We want to find the biaxial strain in the (001) plane at which TiWO5 (Amm2) has a volume per atom of 13.709 Å³, within 0.040 Å³. The runs are done with PBE in VASP. Keep in mind that calculations are available only at -2.4, -1.2, 0, +1.2 and +2.4 %, so the answer has to be one of these settings.

The first run, at -1.2 %, gives 13.090 Å³. So far the result is too low. Recall that stretching a crystal usually gives it more volume. Following that, we try 0 % next and obtain 13.290 Å³.

Drawing a straight line through the last two results, we expect the target at about +2.5 %. The nearest setting we can use is +2.4 %, and it gives 13.730 Å³. The answer is +2.4 %: the result there, 13.730 Å³, meets the target. In total, three runs were needed.